For NbAlO4 (P-4m2), the aim is a band gap of 2.32 eV, within 0.01 eV, and the quantity to be varied is the pressure. The calculations were carried out at the LDA level in FLEUR. Structural relaxation had been carried out in advance with PBE. Calculations are, however, available only at 0, 5, 10 and 20 GPa, so the answer must be drawn from these settings alone.

The first run, at 5 GPa, gives 2.20 eV. The result lies below the target, but one run cannot indicate the direction to move. A second run at 0 GPa gives 2.15 eV. Taking the last two results to lie on a straight line gives an estimate of about 17.0 GPa, and the run is made at the nearest available setting, 20 GPa. It gives 2.32 eV. The result lies within the tolerance, so no further runs are needed.